### Strain along [010] under uniaxial stress required for a target transverse strain in NiPtSiGe (Pm)

We want to find the strain along [010] under uniaxial stress that brings the transverse strain of NiPtSiGe (Pm) to -0.52 %, within 0.06 %. The transverse strain is calculated with PBEsol, using VASP. Only the settings -1.5, -0.75, +0.75 and +1.5 % can be used for the calculations.

The search begins at +0.75 %. The result is -0.29 %.

The value so far is too high. Since a crystal that is stretched in one direction usually shrinks across it, the next run moves to +1.5 %, which gives -0.55 %.

This meets the tolerance, and no further runs are needed.

Interpolation between the runs puts the exact value of -0.52 % at about +1.413 %.